At which biaxial strain in the (001) plane does the mean nearest-neighbour distance of Al2GaInN4 (Cm) reach 1.912 Å, within 0.002 Å? Calculations with PBEsol in VASP 6.6.1 answer this. Calculations are available only at -2, -1, 0, +1 and +2 %.

The search begins at 0 %, giving 1.929 Å. So far the value is too high, and stretching a crystal usually moves its atoms apart. This points to −2 %, which gives 1.912 Å. This meets the target within the tolerance, and no further runs are needed.